The task in this exercise is to find the share of N replaced by C that brings the lattice parameter c of ScAl2Ga3N6 (Cm) to 7.601 Å, to within 0.008 Å, using PBEsol as implemented in Quantum ESPRESSO. Calculations are available only at the following settings: 0, 5.56, 8.33 and 16.67 %.

We begin at 16.67 % and obtain 7.767 Å. Here the first result is too high, and it came from an extreme setting. That leaves settings on one side only. Taking 5.56 % next, we obtain 7.641 Å.

From a linear estimate based on the last two results, the target lies near 2.0 %. At 0 %, the closest setting, the result is 7.606 Å. Here the result meets the target within the tolerance, and the search is complete after three runs.

All of the runs discussed in the steps above are summarised in the table that follows, in the order they were made.

| share replaced (%) | c (Å) |
|---|---|
| 16.67 | 7.767 |
| 5.56 | 7.641 |
| 0 | 7.606 |